We look for an effective electron mass of 0.793 mₑ, within 0.050 mₑ, among 14 crystals that contain titanium. Each candidate gets its own LDA calculation in VASP.

The table lists the minimum direct gap of each candidate from earlier calculations.

| candidate | minimum direct gap (eV) |
|---|---|
| ZrTi2Pb3O9 (P4/mmm) | 1.51 |
| Mg2TiO4 (P4_122) | 3.47 |
| TiGe3C4 (P3m1) | 1.43 |
| Hf3TiO8 (P-4m2) | 2.31 |
| HfTiSn2O6 (Fm-3m) | 1.72 |
| HfTiGe2O6 (P4/mmm) | 1.63 |
| ZrTiO4 (Pmmn) | 2.21 |
| BaTiV2O8 (I-4m2) | 1.48 |
| TiGe2O6 (C222) | 4.21 |
| BaSrTi2O6 (R3m) | 1.87 |
| TiZnTeO6 (Cm) | 2.02 |
| Ba2LiLaTi4O12 (I4/mmm) | 1.87 |
| TiZnN2 (I-42d) | 2.45 |
| MgTiBi2O6 (R3) | 2.60 |

Earlier results for crystals that contain titanium show that a larger minimum direct gap mostly goes with a larger effective electron mass. This guides the choice among these candidates.

The first candidate is HfTiGe2O6. Its effective electron mass comes out at 0.258 mₑ.

The value falls short. A larger minimum direct gap should help, so ZrTiO4 (2.21 eV) is next. It gives 0.862 mₑ.

A straight line through the two latest results hits the target at a minimum direct gap of roughly 2.14 eV. The best match left is TiZnTeO6 with 2.02 eV. Its value is 0.495 mₑ.

The search ends without a match. The results so far and the search rule place the wanted minimum direct gap between 2.02 eV and 2.21 eV. None of the untried candidates falls in that range. The closest result was 0.862 mₑ, for ZrTiO4.